The aim here is to find the biaxial strain in the (001) plane at which In2Ge2O7 (C2/m) attains a volume per atom of 13.187 Å³, to within 0.030 Å³. The answer comes from calculations with PBEsol, run in VASP. Within this study, a crystal can be computed at -1.5, 0, +1.5 and +3 % only.

Starting at 0 % gives a value of 13.021 Å³. It is well established that stretching a crystal usually gives it more volume. As the current result was too low, the setting +3 % was the sensible next choice, and it returned 13.365 Å³. The two latest results, joined by a straight line, suggest about +1.4 %. At +1.5 %, the closest available value, the calculation gives 13.195 Å³. The result falls within the tolerance, which concludes the search.